This entry looks for the pressure at which Na3Sb (P6_3/mmc) has a width of the top valence band of 1.01 eV, within 0.01 eV. The runs use PBEsol in the unnamed plane-wave code. The choice of setting is limited to -1, 0, 0.3, 0.7, 1.5, 3, 5, 7.5 and 10 GPa.

First run: 0.92 eV at 0 GPa. This falls short of the target. To learn which way the value moves, the next run is at 0.7 GPa. The result is 0.95 eV. The last two points, joined by a straight line, meet the target at about 2.10 GPa. The closest setting on offer is 1.5 GPa. There the value is 0.97 eV. The next setting comes from a straight line through the last two runs, which gives about 3.10 GPa. The nearest available choice is 3 GPa. The run there gives 1.01 eV. That is within the allowed distance from 1.01 eV. The search is complete.